### Screening crystals of space group P-6m2 that contain molybdenum by mean nearest-neighbour distance

Among 10 crystals of space group P-6m2 that contain molybdenum, the aim is one with a mean nearest-neighbour distance of 2.4872 Å, within 0.0200 Å. Candidates are calculated one after another with PET-OMat-S in UPET. The mean atomic mass of each candidate is already known and is listed below.

| candidate | mean atomic mass (u) |
|---|---|
| NbPt6Mo | 169.9 |
| Ti2MoSiC2 | 40.6 |
| La2MoN2O2 | 62.0 |
| Sc2MoN2O2 | 35.1 |
| ZrTiMoC | 61.8 |
| Al9CdCoMo | 42.5 |
| Y2MoN2O2 | 47.7 |
| TaNbCo12Mo2 | 73.3 |
| KAgMo2C2 | 60.5 |
| RuMoN2 | 56.3 |

For crystals of space group P-6m2 that contain molybdenum, earlier results show a larger mean nearest-neighbour distance mostly in those with a higher mean atomic mass. The search follows this. The search begins with NbPt6Mo, whose mean nearest-neighbour distance is 2.7688 Å. The value is too high, so a lower mean atomic mass is needed. La2MoN2O2, at 62.0 u, gives 2.2601 Å. The result is below the target, so I took TaNbCo12Mo2, with a higher mean atomic mass of 73.3 u. It gives 2.4960 Å. This is the crystal in question. The search is finished after three runs.